### On the choice of pressure that gives AuTe2Cl (Cmcm) a desired lattice parameter c

We ask what pressure brings the lattice parameter c of AuTe2Cl (Cmcm) to 8.6760 Å, allowing a deviation of 0.0050 Å. The answer is sought through calculations with PET-OMat-S in UPET. It should be kept in mind that the available settings are restricted to 0, 0.5, 1, 1.5 and 2 GPa, and no calculation can be performed between or beyond them.

We begin at 0 GPa, where the calculation gives 8.7426 Å. It is known that pressure usually shortens the lattice parameters. With the current value too high, this fixes the side on which the search must continue, and the run with 1 GPa returned 8.6982 Å. A linear estimate from the last two results places the target at about 1.50 GPa, so the next run is made at 1.5 GPa, the closest setting available, and gives 8.6748 Å. The value is within the tolerance, so the search stops at this point.

The table below summarises the full sequence of runs just described, from the first to the last.

| pressure (GPa) | c (Å) |
|---|---|
| 0 | 8.7426 |
| 1 | 8.6982 |
| 1.5 | 8.6748 |